At which thickness of a film with (100) faces does the mean nearest-neighbour distance of LiMnAsO4 (I-4) reach 1.795 Å, within 0.001 Å? This is answered by calculations with PBE in VASP. The possible settings for a run are limited to 5, 7.5, 10 and 12.4 Å, so the answer has to be found among these values.

A first calculation at 7.5 Å returns 1.784 Å.

The value lies below the target, and a single point does not tell the direction, so we try 10 Å next and obtain 1.789 Å.

The change was in the right sense but too small. A run further along, at 12.4 Å, returns 1.795 Å.

The result lies close enough to the target of 1.795 Å, and the search stops after three runs.